This section records a search for the pressure at which the lattice parameter a of Al3B5N8 (P3m1) equals 2.613 Å to within 0.001 Å. All runs used r2SCAN+D3(BJ) in VASP 6.6.1. I can only run the calculation at the following settings: 0, 1, 2 and 3 GPa.

A first calculation at 1 GPa gives 2.620 Å.

So far the value is too high. Since pressure usually shortens the lattice parameters, I moved to 2 GPa, which gives 2.616 Å.

Taking the last two runs and joining them by a straight line gives about 2.8 GPa for the target. Running 3 GPa, the closest available, gives 2.613 Å.

The result meets the target of 2.613 Å within the tolerance, so the search ends after three runs.